**Biaxial strain in the (001) plane and the mean nearest-neighbour distance of SiGe2SnO8 (P-1)**

Calculations with rigid-ion Morse in LAMMPS are used to locate the biaxial strain in the (001) plane at which the mean nearest-neighbour distance of SiGe2SnO8 (P-1) equals 1.872 Å to within 0.001 Å. Runs are available only at -0.5, 0, +0.5 and +1 %.

A first calculation at 0 % yields 1.853 Å. The result so far is too low. Since stretching a crystal usually moves its atoms apart, the next run uses +0.5 %, which gives 1.862 Å. The last two results, joined by a straight line, point to about +1.06 %. We run the nearest available setting, +1 %, and obtain 1.871 Å. This meets the target of 1.872 Å within the allowed deviation. No further runs are needed.